This section follows a search for the biaxial strain in its plane at which the band gap of GeBiSbTe4 (single layer) equals 0.384 eV within 0.020 eV, using WC in GPAW. Runs exist for -2, -1, 0, +1 and +2 % and for no other settings, so the question has to be answered on this grid.

The first run, at -2 %, gives 0.565 eV.
Since the first run, made at the end of the range, gave a value that was too high, every setting that could lower it lies on the same side. We take 0 % next and find 0.397 eV.
The result therefore meets the target of 0.384 eV within the tolerance, and we end the search.